This search targets a minimum direct gap of 1.31 eV, within 0.01 eV, for Cu2WSe2S2 (Fmm2), varying the pressure. All runs use LDA in Quantum ESPRESSO. The calculations used structures previously relaxed with PBE+D3(BJ). Calculations are available only at the following settings: 0, 2, 4 and 6 GPa.

The first run, at 4 GPa, gives 1.17 eV.

Being too low, and with the direction not yet known from one run, the result calls for a second run at 2 GPa. This gives 1.23 eV.

A straight line through the last two runs reaches the target at about −0.7 GPa. The nearest available setting is 0 GPa, which gives 1.31 eV.

This meets the target within the tolerance. In total, three runs were needed.

The following table summarizes every run described in the text, in the sequence in which it was performed.

| pressure (GPa) | minimum direct gap (eV) |
|---|---|
| 4 | 1.17 |
| 2 | 1.23 |
| 0 | 1.31 |